## Surface energy across films with (10-11) faces: locating a target value

Which of 11 films with (10-11) faces reaches a surface energy of 1.256 J/m², to within 0.030 J/m²? Candidates are calculated in turn with PBE in VASP 6.6.1. Earlier calculations provide the mean nearest-neighbour distance of all candidates, as summarized below.

| candidate | crystal structure | film | mean nearest-neighbour distance (Å) |
|---|---|---|---|
| Rb2O(10-11) | R-3m | 10.9 Å | 2.7189 |
| MgAl2C2(10-11) | P-3m1 | 7.9 Å | 2.0843 |
| In2O3(10-11) | R-3c | 4.6 Å | 2.0933 |
| Al2O3(10-11) | R-3c | 4.0 Å | 1.7350 |
| Al3Cu2(10-11) | P-3m1 | 8.8 Å | 2.4843 |
| AlCo(10-11) | R-3m | 7.0 Å | 2.4225 |
| AlCu(10-11) | R-3m | 9.6 Å | 2.4885 |
| AlCu4(10-11) | R-3m | 9.2 Å | 2.4976 |
| Al4Co(10-11) | R-3m | 7.3 Å | 2.5084 |
| Ag2Au(10-11) | CdI2 type | 9.6 Å | 2.8959 |
| CaZn2As2(10-11) | P-3m1 | 12.9 Å | 2.5932 |

Among films with (10-11) faces, a larger mean nearest-neighbour distance mostly goes with a lower surface energy, according to earlier results. The search uses this trend to pick the next candidate.

The search opens with Ag2Au(10-11), at 0.736 J/m². The next candidate, Al4Co(10-11), has a smaller mean nearest-neighbour distance of 2.5084 Å, chosen because the last result was too low. Its result is 1.083 J/m². From a linear estimate, the target should correspond to a mean nearest-neighbour distance of about 2.3152 Å. Next is AlCo(10-11), whose mean nearest-neighbour distance of 2.4225 Å is nearest to that, giving 1.255 J/m². This crystal meets the target of 1.256 J/m², so the search ends after three runs.